The aim is to find the pressure at which Zr2AuBiO6 (P4/mmm) has a density of 8.12 g/cm³ (within 0.02 g/cm³), using SevenNet-0 calculations carried out with SevenNet. Only the settings 0, 1.5, 3 and 6 GPa were accessible in the calculations.

The first run, at 0 GPa, gives 7.96 g/cm³.

It is known that pressure raises the density. With the current value too low, 3 GPa is chosen next and yields 8.13 g/cm³.

With this value inside the tolerance, the search is complete.

To obtain 8.12 g/cm³ exactly, interpolation between the runs suggests a setting of about 2.82 GPa.